Our target is a c-axis Drude plasma energy of 8.86 eV for Al2Cu (I4/mcm), with a tolerance of 0.01 eV. The quantity to vary is the biaxial strain in the (001) plane. Calculations are done with PBEsol in the unnamed code. The allowed settings are 0, +0.8, +1.6 and +2.4 %, and no others.

Start with a run at +0.8 %. This gives 9.00 eV.

We are above the target. To find the direction, we make a second run at +1.6 %. It yields 8.92 eV.

A linear estimate from the last two runs gives about +2.20 %. The nearest setting we can use is +2.4 %. There the value is 8.86 eV.

This lies within the tolerance, so we are done.